Problem: for ScAl3 (Cu3Au type), which pressure brings the mean nearest-neighbour distance to 2.73 Å within 0.01 Å? Each trial is a PBEsol calculation in VASP 6.6.1. The available settings are limited to 0, 5, 10, 15 and 20 GPa.

Run 1, at 10 GPa, gives 2.79 Å. So far the result is too high, and pressure usually brings the atoms closer together. This points to 15 GPa, which gives 2.76 Å. A straight line through the last two runs reaches the target at about 20.0 GPa. The nearest available setting is 20 GPa, which gives 2.73 Å. The result meets the target 2.73 Å within the tolerance, so no further run is needed.